## Determination of the share of Ta replaced by W at which Ta (bcc) attains a specified density

Calculations with rSCAN, carried out in GPAW, were used to determine the share of Ta replaced by W at which the density of Ta (bcc) equals 16.601 g/cm³ within 0.100 g/cm³. Results exist for the settings 0, 25, 50, 75 and 100 % only. Intermediate settings were not computed.

At 75 %, the initial calculation yields 18.668 g/cm³. The value is higher than required. A second run, at 100 %, is needed to see which way it changes, and it gives 19.185 g/cm³.

Moving in that direction led away from the target. The next calculation, at 50 %, gives 18.027 g/cm³. The last step moved in the right direction but not far enough. The next run, at 0 %, gives 16.669 g/cm³. This value lies within the tolerance of the target, and the search stops after four runs.